At which thickness of a film with (10-10) faces does the minimum direct gap of GaAs (wurtzite) reach 1.9 eV, within 0.1 eV? Calculations with LDA in GPAW answer this. Calculations are available only at the following settings: 3.4, 6.9, 10.3 and 13.7 Å.

Starting at 6.9 Å, the run gives 1.1 eV.
Since the result is too low and one run cannot tell the direction, a second run follows at 13.7 Å. It gives 0.8 eV.
The result moved the wrong way, so the next run is at 3.4 Å, on the other side. It yields 1.9 eV.
That falls within the tolerance, which ends the search. It took three runs in total.